**Crystals with the fluorite structure: screening by lattice parameter a**

Which of 11 crystals with the fluorite structure has a lattice parameter a of 5.386 Å, within 0.040 Å? The lattice parameter a is calculated with PBEsol in the unnamed code, one candidate at a time.

Candidates listed with their known mean atomic mass:

```
candidate  mean atomic mass (u)
ZrSe2                     83.06
HfSi2                     78.22
BaF2                      58.44
HfGe2                    107.92
TeO2                      53.20
YbSi2                     76.41
TaGe2                    108.74
PbO2                      79.73
ZrS2                      51.78
CoSi2                     38.37
ZrO2                      41.07
```

Among crystals with the fluorite structure, a higher mean atomic mass has mostly gone with a larger lattice parameter a in earlier results. The choice of the next candidate relies on this, within crystals with the fluorite structure only. First candidate: ZrO2, giving 5.064 Å. Below target, so a higher mean atomic mass is needed. TeO2, at 53.20 u, gives 5.323 Å. A straight line through the last two results puts the target at a mean atomic mass of about 56.15 u. BaF2 comes nearest among those left (58.44 u) and gives 6.137 Å. The search did not find the wanted crystal. Its mean atomic mass should fall between 53.20 u and 58.44 u, going by the rule followed and the results from three runs. No candidate left untried lies in that interval. The closest result was for TeO2, with 5.323 Å.